The search covers 12 crystals that contain selenium, with the aim of finding a density of 4.6 g/cm³ (tolerance 0.2 g/cm³). Candidates were calculated one after another with PBEsol in ABINIT 10.8.3.

Each candidate is listed below with its mean atomic mass, which was available before the search.

```
candidate    structure  mean atomic mass (u)
Ta2Se           P4/nmm                   147
TaSe2        CdI2 type                   113
PtSe2        CdI2 type                   118
TiSe            P4/nmm                    63
HgSe       zinc blende                   140
MoSe2         P6_3/mmc                    85
PtTeSe            P3m1                   134
TiSeS             P3m1                    53
TaSeS             P3m1                    97
YbSe         rock salt                   126
SnSe2        CdI2 type                    92
MnSe         rock salt                    67
```

Among crystals that contain selenium, a higher mean atomic mass has mostly gone with a higher density in earlier results, and the selection was made accordingly.

First, MnSe was calculated. The result is 6.1 g/cm³.

To lower the result, a candidate with a lower mean atomic mass was selected: TiSeS, with 53 u. It gives 4.5 g/cm³.

This crystal is the one sought, and the search ends after two runs.